For Ga2AsP (Cm), the biaxial strain in the (010) plane is to be found at which the density equals 4.681 g/cm³ to within 0.010 g/cm³. The question is answered by calculations with r2SCAN, using the unnamed code. No settings other than 0, +1, +2 and +3 % were considered in the calculations.

A first run is made at 0 %. It gives 4.748 g/cm³. The next run used +1 %, which gave 4.677 g/cm³. This setting was chosen on the side indicated by physics, since stretching a crystal usually lowers its density and the preceding value was too high. The target 4.681 g/cm³ is thereby reached within the tolerance, and no further runs were made. Interpolation between the runs places the exact value of 4.681 g/cm³ at about +0.94 %.